The maximum zone-centre phonon frequency without LO shift of Ba2PbO4 (I4/mmm) depends on the pressure. We look for the pressure at which it equals 715 cm⁻¹, within 9 cm⁻¹. All runs use PBE in VASP. The calculations are limited to the settings 0, 5, 10, 15 and 20 GPa.

Start with a run at 15 GPa. This gives 689 cm⁻¹. We are below the target. To find the direction, we make a second run at 5 GPa. It yields 583 cm⁻¹. The last step went the wrong way. We therefore try 20 GPa, on the other side. This gives 733 cm⁻¹. We cannot hit 715 cm⁻¹ with any available setting. The two neighbours 15 GPa and 20 GPa bracket it, but both fall outside the tolerance. The closer one is 20 GPa, which gives 733 cm⁻¹. By linear interpolation, the target corresponds to about 18.0 GPa.

All runs from this exercise are collected in the following table. The order is the order of calculation.

| pressure (GPa) | max. phonon at Γ, no LO shift (cm⁻¹) |
|---|---|
| 15 | 689 |
| 5 | 583 |
| 20 | 733 |